Here, PBEsol calculations in VASP locate the shear strain between [110] and [001] that gives Fe7Co4Ni3 (P4mm) a mean nearest-neighbour distance of 2.405 Å to within 0.001 Å. Runs are possible at 0, +0.75, +1.5 and +2.25 % only.

The initial setting is 0 %, and the result is 2.422 Å. The first result, from a setting at the end of the range, lies above the target. The remaining settings all lie on one side, and the search picks +1.5 % from them. This run returns 2.405 Å. With this result inside the tolerance, the search concludes after two runs.